Crystals of space group Cm: selection by band gap

Which of 14 crystals of space group Cm has a band gap of 2.51 eV, within 0.10 eV? The band gap is calculated with PBE in GPAW, one candidate at a time. Structural relaxation had been carried out earlier with r2SCAN, not with the method of these calculations.

For all candidates the mean atomic mass is known in advance, as listed here.

| candidate | mean atomic mass (u) |
|---|---|
| Lu2SiGeO7 | 51 |
| Ga3AlN4 | 37 |
| Al2AsP | 40 |
| TaWSi3Ge | 87 |
| Ga6Sb5As | 92 |
| Cd4TeSeS2 | 90 |
| Cd4TeSe2S | 96 |
| Sn2Pb4Te4SeS | 141 |
| MgGe2SnN4 | 43 |
| SnPb2Te2S | 137 |
| TaNb2N3 | 68 |
| GaAl3As4 | 56 |
| Al3Ga2Sb4As | 78 |
| Hg5Te3Se2 | 154 |

The choice is guided by earlier results for crystals of space group Cm: in these, a higher mean atomic mass mostly accompanies a smaller band gap.

First, TaWSi3Ge is calculated, giving 0.00 eV.

This is too low, so a crystal with a lower mean atomic mass is taken next: Ga3AlN4, whose mean atomic mass is 37 u. It gives 2.52 eV.

This matches the target of 2.51 eV within the tolerance, so the search is complete.